Which of 12 crystals that contain gallium has a band gap of 2.52 eV, within 0.10 eV? Calculations with PBE0@PBE in GPAW answer this, one candidate at a time. All structures had first been relaxed with PBEsol, and the present calculations were carried out on these relaxed structures. The mean atomic mass is already known for every candidate and is listed in the table below.

```
candidate         mean atomic mass (u)
GaTlTeSe (Fmmm)                  120.2
AlGa4BN6 (P3m1)                   33.4
Ga2AsP (P3m1)                     61.3
GaInP2 (Pmn2_1)                   61.6
GaAsO4 (P3_121)                   34.8
Ga3InO6 (Cm)                      42.0
AlGa3P4 (Pmm2)                    45.0
Al2GaInO6 (Cm)                    33.5
GaAsP2Se6 (P2_1)                  68.0
AlGaB2N4 (P-42m)                  21.8
Al4GaInP6 (P3m1)                  39.9
AlGa3O6 (Cm)                      33.2
```

Earlier results for crystals that contain gallium show that those with a higher mean atomic mass mostly have a smaller band gap. This guides the choice among the candidates.

1. Taking Al2GaInO6 as the first candidate, we obtain a band gap of 5.23 eV.
2. As the last result is too high, we move to GaInP2, whose mean atomic mass is higher at 61.6 u, and obtain 2.51 eV.

The value lies within the tolerance, so this is the crystal the search was meant to find.